Dependence of the mean nearest-neighbour distance of Al5Co2 (P6_3/mmc) on biaxial strain in the (0001) plane

At which biaxial strain in the (0001) plane does the mean nearest-neighbour distance of Al5Co2 (P6_3/mmc) come to 2.3221 Å, within 0.0050 Å? We answer this with r2SCAN calculations in VASP. Calculations are available only at -3, -1.5, 0, +1.5 and +3 %.

The first run, at 0 %, gives 2.3655 Å. It is known that stretching a crystal usually moves its atoms apart. As the result was too high, the search moved to −3 % and obtained 2.3204 Å. With this, the search for 2.3221 Å is complete after two runs. Interpolation between the runs places the exact value of 2.3221 Å at about −2.89 %.